## Finding the biaxial strain in the (100) plane that gives Mg3Al2N4 (C2/c) a chosen mean nearest-neighbour distance

Calculations with SevenNet-0 in SevenNet 0.13.0 determine the biaxial strain in the (100) plane that brings the mean nearest-neighbour distance of Mg3Al2N4 (C2/c) to 2.017 Å within 0.002 Å. The available settings are limited to 0, +1, +2 and +3 %.

Starting at 0 %, the result is 1.981 Å.

As stretching a crystal usually moves its atoms apart, a value that is too low points to +2 %. That run gives 2.005 Å.

The last two runs, joined by a straight line, put the target near +3.0 %. At +3 %, the closest setting available: 2.017 Å.

Done: +3 %, 2.017 Å, after three runs.